Mg3AsP (Cmme): which strain along [001] under uniaxial stress gives a volume per atom of 22.284 Å³, to within 0.030 Å³? Calculations with PBEsol in VASP 6.6.1 should answer this. The available settings are -2.4, -1.2, 0, +1.2 and +2.4 %. No runs are possible between or beyond them.

Run 1, at 0 %, gives 22.362 Å³. As the value is too high and stretching a crystal usually gives it more volume, the search moves to -2.4 %. This gives 22.088 Å³.

From a linear estimate the target lies at about -0.7 %. The run at -1.2 %, as near as is available, gives 22.224 Å³. Between -1.2 % and 0 % there is no further setting, and the target of 22.284 Å³ sits between them. Neither result is within tolerance. Nearest: -1.2 %, giving 22.224 Å³. Interpolating linearly gives about -0.7 %.